## The maximum zone-centre phonon frequency without LO shift of crystals of space group P-3m1: selection of a crystal with the wanted value

Which of 11 crystals of space group P-3m1 has a maximum zone-centre phonon frequency without LO shift of 1807.06 cm⁻¹, within 20.00 cm⁻¹? Candidates are calculated one after another with PET-MAD-S 1.6 in UPET 0.3.1.

From previous calculations, the mean nearest-neighbour distance is available for each candidate. These values are given below.

```
candidate,mean nearest-neighbour distance (Å)
CaZn2Sb2,2.791
Zr3CN2,2.296
Ca2AsF,2.858
NbMo2,2.759
CdPb2S3,2.885
BaSrMg4Bi4,3.077
Zr4Al2CN,2.460
Rb4PdPtC4,2.156
SrAl2GaSi,2.689
Nb2Mo,2.804
Ag2AuSn,2.902
```

The choice is guided by a trend seen in earlier results for crystals of space group P-3m1: as the mean nearest-neighbour distance rises, the maximum zone-centre phonon frequency without LO shift mostly falls.

First, BaSrMg4Bi4 is calculated. Its maximum zone-centre phonon frequency without LO shift is 242.72 cm⁻¹. Since the value is too low, Zr3CN2 is calculated next for its smaller mean nearest-neighbour distance of 2.296 Å. The result is 536.55 cm⁻¹. The result is too low. Rb4PdPtC4, whose mean nearest-neighbour distance is smaller at 2.156 Å, follows and gives 1810.23 cm⁻¹. The crystal sought is thus identified after three runs.